I look among 12 films with (110) faces for one with an ionisation energy of 8.02 eV, to within 0.10 eV. Each candidate is calculated in turn with PBEsol in GPAW 26.7.0. Table of mean nearest-neighbour distance for the candidates, taken from earlier calculations:

```
candidate,crystal structure,film,mean nearest-neighbour distance (Å)
TaBiO4(110),I4_1/amd,10.5 Å,1.922
ScN(110),–,"10 Å, Sc at the surface",2.108
Sn4Pb2Te3Se3(110),P2/m,7.6 Å,2.824
Lu2Si2O7(110),C2/m,10.6 Å,1.737
ZnCdTe2(110),I-42d,4.4 Å,2.606
SrSe(110),rock salt,19.7 Å,3.053
BaS(110),rock salt,13.7 Å,3.057
LiAgCl2(110),P4/mmm,10.7 Å,2.583
SiGeO4(110),C222_1,10.0 Å,1.673
CuI(110),zinc blende,4.2 Å,2.505
CdSe(110),–,"9 Å, Se at the surface",2.584
NaBr(110),rock salt,8.4 Å,2.860
```

Among films with (110) faces, a larger mean nearest-neighbour distance has mostly gone with a lower ionisation energy in earlier results, so I let the mean nearest-neighbour distance guide my choice.

1. The first crystal I calculate is BaS(110), with an ionisation energy of 3.85 eV.
2. Too low. I switch to a smaller mean nearest-neighbour distance, choosing SiGeO4(110) at 1.673 Å: 8.08 eV.

This crystal meets the target of 8.02 eV, and the search is over.